Runs with PBEsol in Quantum ESPRESSO 7.5 are to find the biaxial strain in the (0001) plane at which the Fermi velocity of TaNbCN (R3m) is 7.725 ×10⁵ m/s, within 0.020 ×10⁵ m/s. Runs are possible only at -1, 0, +1 and +2 %.

Start at 0 %, giving 7.871 ×10⁵ m/s. Above target, direction unknown. Second run at -1 %: 7.934 ×10⁵ m/s.

By a linear estimate the target lies at about +2.3 %. Next run at +2 %, the nearest setting: 7.488 ×10⁵ m/s. Between 0 % and +2 % the target is crossed. Next +1 %, giving 7.725 ×10⁵ m/s. This lies within tolerance. No further runs are needed.